The aim of this part of the work was to locate the strain along [0001] under uniaxial stress for which the transverse strain of WMoN2 (P6_3/mmc) equals 0.172 % within a tolerance of 0.040 %. The calculations were carried out with PET-OMat-S in UPET. Since runs are possible only at -1.5, -0.75, +0.75 and +1.5 %, the answer is restricted to these values.

We began at -1.5 %, where the calculation yields 0.374 %. It is known that a crystal that is stretched in one direction usually shrinks across it. As the current result was too high, this pointed to -0.75 % as the next setting, and the run there gave 0.175 %. This is close enough to the target of 0.172 % to fall within the tolerance, which ended the search.